Among 12 crystals that contain iridium, the task is to find one with a mean nearest-neighbour distance of 2.452 Å, within 0.020 Å. Candidates were run with r2SCAN in VASP, one by one.

The table below gives the mean atomic mass of each candidate, which is known beforehand.

```
candidate,structure,mean atomic mass (u)
NiIrSi4,P4/mmm,61
IrSn4,Ccce,133
IrPb,CsCl type,200
RhIrW2,Pmma,166
IrRu3,P3m1,124
AlCuIr,Imma,94
TaPtIrW,Pmm2,188
Ga3Ir,P4_2/mnm,100
Mn6PtIr,P-6m2,90
IrRu,C2/m,147
IrRu3,P-6m2,124
IrGeP,Pmn2_1,99
```

Within crystals that contain iridium, the mean atomic mass and the mean nearest-neighbour distance have mostly risen together in earlier results: a higher mean atomic mass, a larger mean nearest-neighbour distance. That helps decide where to look. First in line is IrRu3 (P-6m2). Its mean nearest-neighbour distance is 2.639 Å. Since the value is too high, the next candidate should have a lower mean atomic mass. That is Mn6PtIr, at 90 u, and it yields 2.404 Å. A straight line through the last two results puts the target at a mean atomic mass of about 97 u. Of the crystals left, IrGeP comes nearest (99 u), and it gives 2.360 Å. The result for IrGeP moved away from the target, against the rule of thumb, so the mean atomic mass is not all that matters. The search continues. Since the value is too low, the next candidate should have a higher mean atomic mass. That is Ga3Ir, at 100 u, and it yields 2.451 Å. This crystal is the one we were looking for, so the search stops here.